Calculations with PET-OMat-S in UPET 0.3.1 are run on 14 crystals that contain thallium in turn. The aim is a maximum zone-centre phonon frequency without LO shift of 799.6 cm⁻¹. The tolerance is 20.0 cm⁻¹. Each candidate has a volume per atom from earlier calculations. These values are collected in the following table.

| candidate | volume per atom (Å³) |
|---|---|
| KTlO2 (Fd-3m) | 28.9 |
| Tl3SbBr6 (Fm-3m) | 41.4 |
| Sr2Tl2PN (Pmmm) | 29.3 |
| InTlAsI (Fmmm) | 33.5 |
| LaTlCdMoO6 (F-43m) | 14.4 |
| CaTlF3 (cubic perovskite) | 18.4 |
| TlGeI3 (P2_1/m) | 42.2 |
| MnCrTl2Cl6 (P4/mmm) | 25.4 |
| In2TlP3 (I-4m2) | 27.1 |
| MgSc2Tl (Heusler) | 22.9 |
| TlIr2Pb2 (P-3m1) | 22.6 |
| InTlAsCl (Fmmm) | 29.6 |
| TlSbS2 (R-3m) | 26.3 |
| Tl5AgSe3 (P-62m) | 32.7 |

The choice of candidates is guided by earlier results for crystals that contain thallium. In these, the maximum zone-centre phonon frequency without LO shift is mostly lower when the volume per atom is larger.

1. Candidate one is Sr2Tl2PN. It yields 400.0 cm⁻¹.
2. The target is higher than this result. The next choice is CaTlF3, whose volume per atom is smaller, at 18.4 Å³. It gives 383.6 cm⁻¹.
3. The result for CaTlF3 does not follow the rule of thumb. It lies further from the target. Other factors besides the volume per atom matter. Since the value is too low, the next crystal needs a smaller volume per atom. LaTlCdMoO6 has a volume per atom of 14.4 Å³. Its calculated value is 797.4 cm⁻¹.

This crystal is the one that was looked for. The search ends here.